Adjustment of strain along [110] under uniaxial stress to reach a chosen effective electron mass for TeO2 (P4_12_12)

The question addressed here is at which strain along [110] under uniaxial stress the effective electron mass of TeO2 (P4_12_12) equals 0.692 mₑ to within 0.005 mₑ. Calculations with PBE in GPAW are used to answer it. Geometries were taken from a prior relaxation with PBEsol. The available runs are restricted to the settings -3.6, -2.4, -1.2 and 0 %.

The search starts at 0 %, where the result is 0.797 mₑ. Because the initial run was made at the extreme setting and its value was too high, the search could continue in one direction only. At -2.4 % the value is 0.721 mₑ. From the last two runs, a linear estimate puts the target at approximately -3.3 %. The next run is therefore at -3.6 %, the nearest setting available, and gives 0.690 mₑ. The value is within the tolerance of the target, so the search stops here, after three runs in total.

The following table summarises every run in the order in which it was carried out.

```
strain (%),electron mass (mₑ)
0,0.797
-2.4,0.721
-3.6,0.690
```